A search over pressure for a chosen lattice parameter a of Si3Ge2 (Cm)

To find the pressure at which Si3Ge2 (Cm) had a lattice parameter a of 12.93 Å, within 0.01 Å, a series of MACE-MPA-0 calculations was run in MACE. Only the settings 0, 1, 2 and 3 GPa were available for the runs.

Starting at 0 GPa, the first result was 13.04 Å.
The value so far was too high. Since pressure usually shortens the lattice parameters, the next run used 2 GPa, which gave 12.93 Å.
This was within the tolerance, and the search ended there.